### Finding a target maximum zone-centre phonon frequency without LO shift within crystals that contain zinc

One candidate at a time, PBE calculations in GPAW 26.7.0 give the maximum zone-centre phonon frequency without LO shift of 13 crystals that contain zinc until one reaches 288.86 cm⁻¹, within 10.00 cm⁻¹. Earlier calculations give the volume per atom of each candidate:

```
candidate,structure,volume per atom (Å³)
KNaZn2F6,Fm-3m,13.668
ZnGeAs2,I-42d,23.489
ZnHg2Te3,Imm2,34.013
LiZn2Ru,Heusler,13.650
MgZnO2,R3m,12.268
ZnPbTeSe,P3m1,34.596
ZnTe,zinc blende,29.317
TiZn,CsCl type,15.516
MgZnSe2,Pmc2_1,25.245
ZnCu2,I4/mmm,12.750
Zn3TeS2,I-4m2,22.951
ZnCd2SeS2,P3m1,25.080
MgZnTe2,R3m,31.861
```

Among crystals that contain zinc, those with a larger volume per atom mostly have a lower maximum zone-centre phonon frequency without LO shift, according to earlier results. The choice follows that.

1. KNaZn2F6 comes first, with a maximum zone-centre phonon frequency without LO shift of 518.70 cm⁻¹.
2. Above target, so MgZnTe2 is chosen for its larger volume per atom of 31.861 Å³. It yields 254.38 cm⁻¹.
3. Linear estimate from the last two results: a volume per atom near 29.488 Å³. Of the remaining candidates, ZnTe, at 29.317 Å³, comes nearest. Result: 170.98 cm⁻¹.
4. Against the tendency, ZnTe landed further from the target. Clearly volume per atom alone does not decide. To bring the value up, the next candidate has a smaller volume per atom: Zn3TeS2 (22.951 Å³). It returns 292.95 cm⁻¹.

The search ends here, after four runs. This crystal is the one sought.